The task is to find the strain along [100] under uniaxial stress that brings the transverse strain of BaSrZr2O6 (Imm2) to 0.5 %, within 0.1 %, with rSCAN calculations in VASP. Runs could be performed at -2, -1, +1 and +2 % and at no other settings.

The first run, at -1 %, gives 0.2 %. Since a crystal that is stretched in one direction usually shrinks across it and the present value is too low, -2 % is the natural next setting. It yields 0.5 %. The result meets the target of 0.5 % within the tolerance, so the search stops here.